**Crystals of space group Cm that contain selenium: selection by formation energy**

Target: a formation energy of -0.48 eV/atom, within 0.02 eV/atom, among 15 crystals of space group Cm that contain selenium. Each candidate is calculated separately with PET-OMat-S+D3(BJ) in UPET 0.3.1. Candidates and their known mean atomic mass:

| candidate | mean atomic mass (u) |
|---|---|
| ZnCd5SeS5 | 72.2 |
| Zn3HgSe4 | 89.1 |
| W2Mo2SeS7 | 71.9 |
| ZrHfSeS3 | 74.1 |
| Mg3Zn3Te2Se4 | 70.0 |
| In4Se3S | 91.0 |
| W2MoSeS5 | 78.1 |
| K2Na2H4Se3S | 33.1 |
| ZnGaCuSe3 | 72.6 |
| Ga3In3Te4Se2 | 101.8 |
| GaIn3Se4 | 91.3 |
| Al4Se3S | 47.1 |
| Ga4Se3S | 68.5 |
| Sn2Se3S | 84.4 |
| Bi2As2Te3Se3 | 118.8 |

In earlier results for crystals of space group Cm that contain selenium, mean atomic mass and formation energy mostly rise together, with a higher mean atomic mass corresponding to a higher formation energy. Candidates are chosen accordingly.

W2Mo2SeS7 is taken first. Result: -0.93 eV/atom.

The result is too low. GaIn3Se4, with a higher mean atomic mass of 91.3 u, follows and gives -0.49 eV/atom.

This meets the target within the tolerance, and the search among the crystals ends here.